## Transverse speed of sound among crystals that contain phosphorus

The question here is which of 9 crystals that contain phosphorus reaches a transverse speed of sound of 7.6 km/s, give or take 0.2 km/s. We calculated the transverse speed of sound one candidate at a time, using r2SCAN in VASP.

We start from the mean nearest-neighbour distances of the candidates, which were calculated before:

```
candidate	mean nearest-neighbour distance (Å)
K4CdP2 (R-3m)	2.916
CdP4 (P2_1/c)	2.271
RuAsP (Pmn2_1)	2.345
Al3InP4 (P-43m)	2.398
Al4P3N (P-43m)	2.124
B2PN (P3m1)	1.697
BP (wurtzite)	1.957
AlIn2AsP2 (Cm)	2.448
GaInSbP (R3m)	2.485
```

To pick candidates, we used a trend from earlier results for crystals that contain phosphorus. There, a larger mean nearest-neighbour distance mostly comes with a lower transverse speed of sound. First we calculated B2PN: 7.9 km/s. The value is above the target, so we picked BP, which has a larger mean nearest-neighbour distance (1.957 Å). Its result is 7.7 km/s. So this is the crystal we were looking for.